We search for the pressure that brings the change in volume per atom of ScInO3 (P6_3/mmc) to −2.229 % ± 0.200 %. All runs use PBEsol in GPAW 26.7.0. The available settings are 1.5, 3, 4.5 and 6 GPa. No other settings can be run.

The search begins at 1.5 GPa, which gives −0.887 %. The first run used a setting at one end of the range. Its result was too high. Only settings on one side remain, so the next run uses 3 GPa. It gives −1.741 %.

From a straight line through the last two points, the target lies at about 3.9 GPa. The run at 4.5 GPa gives −2.557 %. The target of −2.229 % lies between the results for 3 GPa and 4.5 GPa, which are neighbouring settings. Neither result is within the tolerance. The closest is 4.5 GPa, with −2.557 %. A straight line between the two results reaches the target at about 3.9 GPa.